We look among 14 crystals of the CsCl type for one whose Fermi velocity equals 15.1 ×10⁵ m/s to within 0.2 ×10⁵ m/s. Each candidate in turn receives a WC calculation in FLEUR. The crystal structures used here come from an earlier relaxation with r2SCAN. Before any calculation, we have the mean atomic mass of every candidate, as follows.

| candidate | mean atomic mass (u) |
|---|---|
| CaHg | 120 |
| MgPt | 110 |
| VCu | 57 |
| MnCo | 57 |
| SnSe | 99 |
| GaCo | 64 |
| CdAu | 155 |
| HfPd | 142 |
| YAg | 98 |
| ZnO | 41 |
| NiO | 37 |
| VCo | 55 |
| FeNi | 57 |
| AlCo | 43 |

For crystals of the CsCl type, previous results indicate that mean atomic mass and Fermi velocity mostly rise together, so that a higher mean atomic mass points to a higher Fermi velocity. This serves as a guide in the search.

The first candidate is NiO, and its Fermi velocity comes out as 2.0 ×10⁵ m/s. Since the result falls short of the target, the next candidate has a higher mean atomic mass. We take CdAu (155 u) and find 15.0 ×10⁵ m/s. The crystal therefore satisfies the condition, and the search stops here.